The search concerns which of 13 crystals that contain yttrium has a band gap of 5.803 eV to within 0.200 eV. Candidates are evaluated one by one using r2SCAN in GPAW 26.7.0. The geometries used here were obtained from an earlier relaxation with PBEsol. The table below lists the previously known mean atomic mass of each candidate.

```
candidate    structure  mean atomic mass (u)
YAl2Ga4InN8         Cm                    41
YInN2             R-3m                    58
LiYF4           I4_1/a                    29
YSc3S4           Pm-3m                    44
CsRbYTlCl6       F-43m                    72
Y3Ru              Pnma                    92
YMg          CsCl type                    57
YScAlN3           P3m1                    34
YTaSiGeO8        I-4m2                    42
YTaS4            P-4m2                    66
LuYAl2O6           R32                    41
YTe            WC type                   108
YAlO3             R-3c                    33
```

For crystals that contain yttrium, it is known from earlier results that the band gap is mostly smaller where the mean atomic mass is higher. This relation is applied when candidates are chosen. Calculation of the first candidate, CsRbYTlCl6, gives 4.340 eV. The result lies below the target, and the next candidate is therefore YMg, whose mean atomic mass is lower at 57 u. A value of 0.000 eV is obtained. Against the rule of thumb, YMg gives a value further from the target. The mean atomic mass is therefore not the only relevant factor, and further candidates are examined. A lower mean atomic mass is sought next because the value is too low, and LiYF4, with a mean atomic mass of 29 u, gives 8.971 eV. The result lies above the target, and the next candidate is therefore YSc3S4, whose mean atomic mass is higher at 44 u. A value of 0.000 eV is obtained. From a straight line through the two most recent results, a mean atomic mass of about 34 u is expected to meet the target. YScAlN3 (34 u) comes closest among those left and gives 0.730 eV. As the result is too low, YAlO3 is calculated next, its mean atomic mass of 33 u being lower. It yields 5.721 eV. This crystal is therefore the one sought, and the search was ended after six runs.